## Setting the mean nearest-neighbour distance of ScAlIn4N6 (P3m1) by way of the pressure

We look for the pressure that brings the mean nearest-neighbour distance of ScAlIn4N6 (P3m1) to 2.0155 Å (tolerance 0.0040 Å), calculating with PET-OMat-S in UPET 0.3.1. The choice is limited to 0, 5, 10, 15 and 20 GPa. Settings in between can't be run.

The search begins at 0 GPa, with a result of 2.0920 Å. The value so far is too high. Since pressure usually brings the atoms closer together, the next setting to try is 5 GPa. It gives 2.0686 Å.

A straight line through the last two runs reaches the target at about 16.3 GPa. The nearest available setting is 15 GPa, which gives 2.0310 Å. A linear estimate from the last two points puts the target near 19.1 GPa. We run the closest available setting, 20 GPa, and get 2.0151 Å. That matches 2.0155 Å within the tolerance, so no more runs are needed.